Our task is to locate the pressure that brings the band gap of In4I2BrCl (Cm) to 0.66 eV, within 0.01 eV, by means of PBEsol calculations in the unnamed plane-wave code. Runs may be carried out at 0, 0.5, 1 and 1.5 GPa, and at no other settings.

We begin at 0 GPa, which yields 0.90 eV. The first run was made at the extreme setting, and the value obtained is too high. Only settings on one side remain, so 0.5 GPa is taken next. It gives 0.81 eV.

A straight line through the last two runs reaches the target at about 1.33 GPa. The nearest available setting is 1.5 GPa, which gives 0.66 eV. The result is within the tolerance, so the target of 0.66 eV is met and no further runs are needed.